### Matching a required density within a set of crystals of space group R3m that contain selenium

Which of 12 crystals of space group R3m that contain selenium has a density of 6.0 g/cm³, within 0.1 g/cm³? This was determined by calculating the density of one candidate at a time in VASP with PBE+D3(BJ). The known values of mean atomic mass for all candidates are given in the following table.

```
candidate    mean atomic mass (u)
ScGeSbSe4                    79.3
K4PbSeC                      64.9
SbAsSe3                      86.7
In2Sb2Te5Se                 119.0
BiSbTeSeS                   113.9
ZnCdSe2                      83.9
HgSnTeSe                    131.5
BiSb3Te2Se4                 114.5
AlInTeSe2                    85.5
MnBi2Te2Se2                 126.6
Ga2In2Se3S                   79.8
Mo4Se7S                      80.7
```

Among crystals of space group R3m that contain selenium, mean atomic mass and density mostly rise together according to earlier results. This trend was used to pick the next candidate. Starting with Ga2In2Se3S, a value of 5.1 g/cm³ is found. This is too low, so a crystal with a higher mean atomic mass is taken next: AlInTeSe2, with a mean atomic mass of 85.5 u. It gives 5.8 g/cm³. A straight line through the last two results puts the target at a mean atomic mass of about 87.1 u. Of the remaining candidates, SbAsSe3 comes nearest (86.7 u), and it gives 6.0 g/cm³. This crystal is thus the one that was sought, found after three runs.